We want a mean nearest-neighbour distance of 2.1877 Å for SrHfO3 (cubic perovskite), within 0.0020 Å. The setting to change is the pressure. All runs are rSCAN calculations in VASP. The available settings are 0, 3, 6 and 9 GPa. Runs at any other setting are not possible.

At 0 GPa, the first run gives 2.2194 Å. From physics we know that pressure usually brings the atoms closer together. The current value is too high, so we move to 6 GPa. The result is 2.1967 Å. A straight line through the last two runs reaches the target at about 8.4 GPa. The nearest available setting is 9 GPa. It gives 2.1864 Å. The value matches 2.1877 Å within the tolerance, and no further run is needed.